Data for films with (001) faces that contain fluorine: locating a given surface energy

Calculations with PBEsol in Quantum ESPRESSO are used to find, among 12 films with (001) faces that contain fluorine, one whose surface energy is 0.58 J/m² within 0.02 J/m². Candidates are taken one at a time. Previous calculations give the mean nearest-neighbour distance for each of the candidates. These values are set out in the table that follows.

| candidate | crystal structure | film | mean nearest-neighbour distance (Å) |
|---|---|---|---|
| FeF2(001) | rutile | 4.2 Å | 1.9191 |
| CaF2(001) | Pnma | 3.5 Å | 2.2190 |
| MnF2(001) | rutile | 6.6 Å | 1.9887 |
| PdF2(001) | rutile | 3.5 Å | 1.9290 |
| NaF(001) | rock salt | 9.3 Å | 2.3156 |
| RbLiF2(001) | C2/c | 3.9 Å | 1.9886 |
| PbF2(001) | P4_12_12 | 8.0 Å | 2.2467 |
| Li4NF(001) | I4_1/a | 4.9 Å | 1.8837 |
| K2MnF4(001) | I4/mmm | 19.7 Å | 2.2429 |
| NaZnF3(001) | Pnma | 5.4 Å | 2.0297 |
| CrF2(001) | P2_1/c | 11.8 Å | 1.9621 |
| CsReN2F2(001) | C2/c | 12.2 Å | 1.9886 |

Among films with (001) faces that contain fluorine, a larger mean nearest-neighbour distance has mostly gone with a lower surface energy in earlier results, and the choice of candidates is guided by this. The first calculation, for CsReN2F2(001), yields 0.11 J/m². That falls short, so the next candidate is Li4NF(001), with a smaller mean nearest-neighbour distance of 1.8837 Å. The calculation gives 0.76 J/m². A linear estimate based on the last two results puts the required mean nearest-neighbour distance at about 1.9127 Å. The nearest candidate left is FeF2(001), with 1.9191 Å, and the calculation gives 0.58 J/m². This is the crystal sought, as its value is close enough to 0.58 J/m².